Which of 12 films that contain sulfur has an electron affinity of 4.895 eV, within 0.070 eV? We calculate the electron affinity with PBE in the unnamed plane-wave code, one candidate at a time.

Earlier calculations give the mean nearest-neighbour distance for every candidate, as shown in the following table.

| candidate | crystal structure | film | mean nearest-neighbour distance (Å) |
|---|---|---|---|
| Ge2SnTe2S(010) | Cm | 6.3 Å | 2.6300 |
| NaBiS2(11-20) | R-3m | 8.1 Å | 2.6372 |
| Nb2S5(100) | C2 | 7.8 Å | 2.2806 |
| CdS(11-20) | wurtzite | 4.2 Å | 2.4770 |
| CdHgTeS(11-20) | R3m | 6.7 Å | 2.6006 |
| Zn2Hg2TeSe2S(11-20) | R3m | 4.3 Å | 2.4481 |
| RuS2(001) | Pnnm | 9.0 Å | 2.2330 |
| BaLi2GeS4(100) | I-42m | 16.7 Å | 2.4153 |
| KBiS2(10-10) | R-3m | 4.8 Å | 2.6833 |
| Cu2GeS3(010) | Cc | 17.0 Å | 2.2631 |
| Pb4TeSeS2(11-20) | R3m | 4.4 Å | 2.8039 |
| In4CdAs4S(11-20) | R3m | 8.7 Å | 2.6083 |

Among films that contain sulfur, earlier results show that the electron affinity is mostly smaller when the mean nearest-neighbour distance is larger. This guides our choice of candidate.

First up is Cu2GeS3(010), for which we obtain 4.722 eV. We are below the target, so we go to RuS2(001), whose mean nearest-neighbour distance of 2.2330 Å is smaller. This gives 4.875 eV. This is within the tolerance of the target, so this crystal is the one we were looking for.